Finding a crystal with a given minimum direct gap among crystals that contain copper

The task was to identify, among 12 crystals that contain copper, a crystal with a minimum direct gap of 3.611 eV ± 0.100 eV. I calculated candidates one by one using mTASK in VASP. All structures used here had first been relaxed with r2SCAN. Below, each candidate is shown with its mean atomic mass, known in advance.

| candidate | mean atomic mass (u) |
|---|---|
| CuAgSb2Se4 (Pmn2_1) | 91.4 |
| InCuTe2 (P-4m2) | 108.4 |
| GaCuO2 (R-3m) | 41.3 |
| CuInS2 (P-4m2) | 60.6 |
| CuAgSb2S4 (Pmn2_1) | 67.9 |
| In2CuAgTe4 (I-4) | 113.9 |
| CuAgSb2O4 (Pmn2_1) | 59.9 |
| HfZnCu2S4 (I-42m) | 62.4 |
| InCuSe2 (P-4m2) | 84.1 |
| Mg2AlCuS4 (I-42m) | 33.4 |
| CuBC4N4 (P-43m) | 17.8 |
| Cu2HgGeS4 (I-42m) | 66.1 |

To choose among the candidates, I rely on earlier results for crystals that contain copper, which show that those with a higher mean atomic mass mostly have a smaller minimum direct gap.

1. I began with InCuTe2, whose minimum direct gap I calculated as 0.655 eV.
2. The result is below the target. Next came GaCuO2, with a lower mean atomic mass of 41.3 u, which gave 2.593 eV.
3. To bring the value up, I picked CuBC4N4, with a lower mean atomic mass (17.8 u), and got 3.961 eV.
4. Linear estimate: mean atomic mass of about 23.8 u. Nearest remaining candidate: Mg2AlCuS4, 33.4 u. Result: 3.601 eV.

With this result inside the tolerance, I have found the crystal, after four runs.